Which of 12 crystals of space group I-4m2 has a mean nearest-neighbour distance of 3.08 Å, to within 0.04 Å? The mean nearest-neighbour distance is obtained candidate by candidate from PBEsol calculations in VASP 6.6.1.

The mean atomic mass of each candidate is already known and is listed below.

| candidate | mean atomic mass (u) |
|---|---|
| ErCoAuB2 | 89 |
| ZrTiSe4 | 76 |
| PbBiSbTe4 | 150 |
| Na2LaNdO4 | 49 |
| CdHg4Te5 | 155 |
| AlIn4Sb5 | 110 |
| Zn4CdO5 | 45 |
| ZrHf5Si2O16 | 54 |
| La3Ti2N3O4 | 52 |
| CoNi2Si3Ge3 | 53 |
| Sc2H2C | 21 |
| Hf2GeSnO8 | 56 |

Earlier results for crystals of space group I-4m2 show that those with a higher mean atomic mass mostly have a larger mean nearest-neighbour distance. This trend guides the choice of candidates.

The search begins with Sc2H2C, whose mean nearest-neighbour distance comes out as 2.02 Å. As the result falls short of the target, the next candidate has a higher mean atomic mass. This is PbBiSbTe4, at 150 u, which gives 3.08 Å. With its result inside the tolerance, this crystal is the one sought, and no further candidates are examined.